Finding the share of Mg replaced by Zn that gives MgO (rock salt) the wanted density

For MgO (rock salt), we search for the share of Mg replaced by Zn that gives a density of 3.45 g/cm³ within 0.20 g/cm³, calculating each setting with PET-OMAD-S in UPET. Keep in mind that calculations are available only at 0, 25, 50, 75 and 100 %, so the answer has to be one of these settings.

The first run, at 75 %, gives 6.13 g/cm³. This is too high, and one run does not tell us which way to go. A second run at 100 % gives 6.96 g/cm³. Moving away from the target tells us to reverse. A run at 50 % yields 5.29 g/cm³.

We moved in the right direction but fell short, so the next run is at 25 %, further on. It gives 4.43 g/cm³. Not far enough yet. A run further along, at 0 %, yields 3.57 g/cm³. This is within the tolerance, so the search stops here.